# Searching crystals that contain silicon for the desired minimum direct gap

Which of 10 crystals that contain silicon has a minimum direct gap of 3.18 eV, within 0.10 eV? The candidates were calculated one at a time with PBE in Quantum ESPRESSO to answer this. Previous calculations supply the formation energy for all candidates, listed in the table that follows.

```
candidate           formation energy (eV/atom)
La3Si2N3O4 (Immm)                      -2.1688
LaNbSi2O8 (I-4m2)                      -2.7499
ZrSi4C5 (R3m)                          -0.1172
Cs2SiF6 (Fm-3m)                        -3.1590
HfSi2SnO8 (Immm)                       -2.3923
LaTaSi2O8 (I-4m2)                      -2.8278
TiSi2GeN4O2 (P1)                       -1.3694
Zr2SiSnO8 (I-4m2)                      -2.6430
MgSc2Si2O8 (P-3c1)                     -2.9892
SiSn6O8 (P6_3mc)                       -1.5645
```

Among crystals that contain silicon, a higher formation energy has mostly gone along with a smaller minimum direct gap in earlier results, which served as a guide in this search.

1. The first candidate is Cs2SiF6, whose minimum direct gap comes out as 6.88 eV.
2. The value is too high, which points to a crystal with a higher formation energy, and TiSi2GeN4O2, whose formation energy is -1.3694 eV/atom, yields 2.67 eV.
3. From a straight line through the last two results, the target should lie at a formation energy of about -1.5862 eV/atom. Among the remaining crystals, SiSn6O8, at -1.5645 eV/atom, is closest and gives 1.89 eV.
4. The value for SiSn6O8 runs counter to the rule of thumb and moves away from the target, so the formation energy alone does not settle the matter, and the search continues. To raise the value, the search moves to a lower formation energy and takes HfSi2SnO8 (-2.3923 eV/atom), which gives 2.30 eV.
5. Being too low, the result leads to LaTaSi2O8, a candidate with a lower formation energy of -2.8278 eV/atom. Its calculation gives 3.13 eV.

At 3.13 eV, the result for LaTaSi2O8 meets the target of 3.18 eV, which ends the search after five runs.